Take LuPO4 (I4_1/amd). We change its pressure until the lattice parameter a is 6.6424 Å, within 0.0100 Å. The calculations are PBEsol, done in VASP 6.6.1. There are runs at 0, 5, 10 and 15 GPa. Those are the only settings we can use.

At 0 GPa, the first run gives 6.7954 Å. Right now we are too high. From physics, pressure usually shortens the lattice parameters. So the next run should use 5 GPa. That run gives 6.7134 Å.

Draw a straight line through the last two runs. It hits the target at about 9.3 GPa. The nearest setting we can use is 10 GPa, and it gives 6.6470 Å. That is close enough to the target. The search took three runs.